## Which pressure gives KYS2 (R-3m) the required elastic constant C33

PBEsol calculations in Quantum ESPRESSO 7.5 locate the pressure that gives KYS2 (R-3m) an elastic constant C33 of 99 GPa, within 2 GPa. The available runs cover 0, 2, 4 and 6 GPa and no settings in between.

A first calculation at 0 GPa returns 78 GPa. The search opens at the extreme end of the range, and the result there is too low. That leaves settings on one side only. We run 2 GPa next and obtain 89 GPa.

The straight line through the two latest runs hits the target at about 3.8 GPa. We take 4 GPa, the nearest setting, and obtain 99 GPa. This lies within the tolerance around the target of 99 GPa, so the search stops after three runs.